### Which of the crystals of three elements has the wanted elastic constant C11

Target: an elastic constant C11 of 100.1 GPa, within 10.0 GPa. The candidates are 12 crystals of three elements. We run SevenNet-0 calculations in SevenNet, one crystal after another. Earlier calculations cover the volume per atom of each candidate. The values are collected in this table.

| candidate | volume per atom (Å³) |
|---|---|
| MgHgO2 (R-3m) | 13.930 |
| CaTa2O6 (Fm-3m) | 13.885 |
| WMoO6 (P4/mmm) | 14.339 |
| YCuO3 (cubic perovskite) | 10.832 |
| KInPt (half-Heusler) | 27.909 |
| ZrSi4Ge5 (I-4m2) | 23.066 |
| LaCe2O3 (P-3m1) | 16.090 |
| ZrNbN2 (P4/nmm) | 11.963 |
| ZrGeO4 (I-4m2) | 13.018 |
| LiAgO (I4/mmm) | 13.904 |
| Mg5Cd3S8 (P-4) | 24.212 |
| CdSnO3 (R-3) | 13.598 |

We pick candidates using earlier results for crystals of three elements. In that group, a larger volume per atom mostly means a lower elastic constant C11.

The first candidate is WMoO6. Its elastic constant C11 comes out as 559.6 GPa. The result is above the target. The next candidate should have a larger volume per atom. We take KInPt, whose volume per atom is 27.909 Å³, and get 77.8 GPa. Since the value is too low, we look for a smaller volume per atom. Mg5Cd3S8 has 24.212 Å³. It gives 68.5 GPa. The result for Mg5Cd3S8 does not follow the trend. The volume per atom is not the only thing that counts. Since the value is too low, we look for a smaller volume per atom. ZrSi4Ge5 has 23.066 Å³. It gives 104.2 GPa. The result is close enough to the target. So this crystal is the one we wanted.